At what biaxial strain in the (001) plane does the mean nearest-neighbour distance of Fe3Ni3Se8 (C2/m) come to 2.3158 Å, within 0.0020 Å? This is settled by calculations with LDA in the unnamed code. No settings other than -4.5, -3, -1.5 and 0 % were accessible to the calculations.

The first run, at −4.5 %, gives 2.2866 Å. Since stretching a crystal usually moves its atoms apart and the present value is too low, −3 % is the natural next setting. It yields 2.3022 Å. By a linear estimate from the last two runs, the target lies at about −1.7 %. The nearest setting, −1.5 %, yields 2.3171 Å. This is close enough to the target, and three runs suffice.